The goal is a basal-plane phonon-limited hole mobility at 300 K of 90.4 cm²/(V s), within 20.0 cm²/(V s). We test 11 crystals of three elements one by one, using PBEsol in Quantum ESPRESSO. Mobilities combine HSE06 bands (VASP) with GGA electron–phonon couplings (Quantum ESPRESSO).

Earlier calculations give the band gap of each candidate:

```
candidate        band gap (eV)
GaBP2 (P-4m2)             0.22
AlB2As3 (I-4m2)           0.46
NaYSe2 (R-3m)             1.72
AlB2N3 (I-4m2)            3.02
YHSe (P-6m2)              1.36
Li2ZrN2 (P-3m1)           1.70
GaAl3N4 (P-4m2)           3.14
Sc2InN3 (I-4m2)           1.88
Cd2SeS (P-4m2)            0.65
Zn2TeS (P-4m2)            0.87
GaInP2 (P-4m2)            0.90
```

The choice follows a trend from earlier results for crystals of three elements: where the band gap is larger, the basal-plane phonon-limited hole mobility at 300 K is mostly lower.

1. For GaBP2, the first candidate, the basal-plane phonon-limited hole mobility at 300 K is 589.2 cm²/(V s).
2. This is too high, so a crystal with a larger band gap is next: YHSe, with 1.36 eV. It gives 561.9 cm²/(V s).
3. Too high, so a crystal with a larger band gap is tried: Sc2InN3, at 1.88 eV, which gives 68.5 cm²/(V s).
4. Linear estimate: a band gap of about 1.86 eV. Nearest remaining candidate: NaYSe2, at 1.72 eV. Result: 43.7 cm²/(V s).
5. The result for NaYSe2 moved away from the target, against the rule of thumb. So band gap is not all that counts. The search goes on. Since the value is too low, we try Li2ZrN2. Its band gap of 1.70 eV is smaller. The result is 104.4 cm²/(V s).

The tolerance is met. The search is complete after five runs.